**What biaxial strain in the (001) plane brings the mean nearest-neighbour distance of CaGaN (P4/nmm) to a target value**

Using LDA in CP2K, I searched for the biaxial strain in the (001) plane at which CaGaN (P4/nmm) has a mean nearest-neighbour distance of 2.0197 Å, within 0.0008 Å. Runs were only possible at -1.6, -0.8, 0, +0.8 and +1.6 %, so the answer is limited to those points.

At 0 %, the first calculation comes out at 2.0157 Å. To see which way to go from a value that is too low, a second run at -1.6 % is needed. It gives 2.0238 Å. The last two results, joined by a straight line, hit the target at roughly -0.79 %. So next is -0.8 %, giving 2.0196 Å. That is within tolerance of the target, so the search stops here.